Calculations with PBEsol in VASP were used to determine the biaxial strain in the (110) plane at which Sr2ZrSnO6 (I4/m) attains a volume per atom of 13.16 Å³, within 0.04 Å³. Only the settings -2, -1, 0, +1 and +2 % are accessible in the present set of runs.

We started at 0 %, which gives 13.51 Å³. At this stage the result was too high. It is known that stretching a crystal usually gives it more volume, so −2 % was chosen next, giving 13.15 Å³. This lies within the tolerance, and the search for 13.16 Å³ ended after two runs.